## Searching crystals that contain scandium for a chosen density

One by one, 9 crystals that contain scandium are calculated with SevenNet-0+D3(BJ) in SevenNet 0.13.0, with the goal of finding a density of 3.881 g/cm³ within 0.080 g/cm³. The known mean atomic mass of each candidate is shown below.

```
candidate             mean atomic mass (u)
Sc2ZrHfO7 (Cmc2_1)                   42.87
ScTaO4 (P2/c)                        48.32
Sc5InN6 (C2/m)                       35.30
Sc3InO6 (Pc)                         34.57
ScB5N6 (Amm2)                        15.25
KScTi2O6 (Amm2)                      27.58
LaSc3O6 (Imm2)                       36.98
YSc3Al4In4N12 (P3m1)                 39.96
YSc4AlN6 (Cm)                        31.65
```

For crystals that contain scandium, earlier results indicate that the density is mostly higher where the mean atomic mass is higher. This relation helps in choosing which candidate to try. The first candidate is YSc4AlN6, and its density comes out as 4.637 g/cm³. Being above the target, this result leads us to KScTi2O6, which has a lower mean atomic mass of 27.58 u. The calculation returns 3.858 g/cm³. This crystal is therefore the one being looked for, and the search stops.